## Searching crystals that contain gallium for a crystal with a given band gap

We search 12 crystals that contain gallium for one with a band gap of 2.055 eV, within 0.200 eV, and calculate the band gap with mBJ in VASP for one candidate at a time. We relax the crystal structures with PBE before these calculations.

Each candidate comes with a known mean atomic mass, listed below.

```
candidate   structure  mean atomic mass (u)
GaIn5As4P2         Pm                  83.8
AlGaO3             Cm                  28.9
Al2GaInN4          Pm                  36.8
AlGaIn2N4       I-42m                  47.8
GaCuO2       P6_3/mmc                  41.3
YGa2N3           Immm                  45.1
GaIn3As4        P-43m                  89.2
Al2Ga2SiO8         Cm                  26.9
Ga2AsP           P2/m                  61.3
Al2GaBN4           Pm                  23.8
CsGaTeSe         Fmmm                 102.3
Al5GaN6          P31m                  24.1
```

Among crystals that contain gallium, a higher mean atomic mass mostly goes with a smaller band gap, according to earlier results. The search uses this to pick candidates.

The first candidate is Al2GaBN4, and its band gap comes out at 4.114 eV. To bring the value down, we take AlGaIn2N4, a crystal with a higher mean atomic mass of 47.8 u. The result is 1.671 eV. The linear estimate through the last two points is a mean atomic mass of 44.0 u. The nearest candidate still open is YGa2N3, with 45.1 u. The result is 1.855 eV. The result identifies this crystal as the one sought, which completes the search.